**Finding a target mean nearest-neighbour distance among crystals of space group Imma**

Sought is a crystal among 9 crystals of space group Imma whose mean nearest-neighbour distance is 2.65 Å (within 0.02 Å). Candidates are calculated one after the other with PBE, using SIESTA. Already available for all candidates is the mean atomic mass, as listed below.

```
candidate,mean atomic mass (u)
MgGa2O4,32.54
Pb2C,142.14
ZrTi3N4,36.36
ZrTaMn,109.04
TiSnS4,49.14
Zr2SnN4,51.03
PdPbO2,86.40
ZrTiMn,64.68
GaInCdO4,51.56
```

Among crystals of space group Imma, a higher mean atomic mass has mostly been found together with a larger mean nearest-neighbour distance in earlier results. The choice of the next candidate was guided by this.

1. For TiSnS4, the first candidate, a mean nearest-neighbour distance of 2.50 Å is calculated.
2. Since the value is too low, a higher mean atomic mass is looked for. ZrTiMn (64.68 u) is chosen and gives 2.66 Å.

The target of 2.65 Å is met within the tolerance, so this crystal is the one that was looked for.